The objective is to find, among 11 crystals that contain zinc, a crystal whose maximum zone-centre phonon frequency without LO shift is 426.90 cm⁻¹ within 10.00 cm⁻¹. Each candidate is calculated separately with MACE-MPA-0 in MACE.

The candidates and their volume per atom, as obtained in earlier calculations, are listed in the table below.

| candidate | volume per atom (Å³) |
|---|---|
| Zn2CdTe3 (Imm2) | 31.992 |
| CaZn2TeS2 (Imm2) | 26.812 |
| Zn6TeSe5 (R32) | 20.261 |
| MgZn3Te2Se2 (Pm) | 27.622 |
| NbZn2 (cubic Laves) | 15.176 |
| ZnO (zinc blende) | 12.425 |
| Zn2SiGeN4 (Pc) | 11.234 |
| Zn2Cu3O5 (R-3m) | 9.878 |
| ZnCoRuGe (F-43m) | 12.974 |
| LaZnAgAs2 (P3m1) | 23.009 |
| MgZnSn2O4 (Pmmm) | 13.722 |

Previous results for crystals that contain zinc suggest that a larger volume per atom is mostly accompanied by a lower maximum zone-centre phonon frequency without LO shift. The next candidate is chosen on this basis.

Starting with ZnO, the calculation yields a maximum zone-centre phonon frequency without LO shift of 355.41 cm⁻¹. With the result too low, a candidate with a smaller volume per atom is selected, namely Zn2Cu3O5 at 9.878 Å³. It yields 425.16 cm⁻¹. The search is therefore complete, with this crystal as the result after two runs.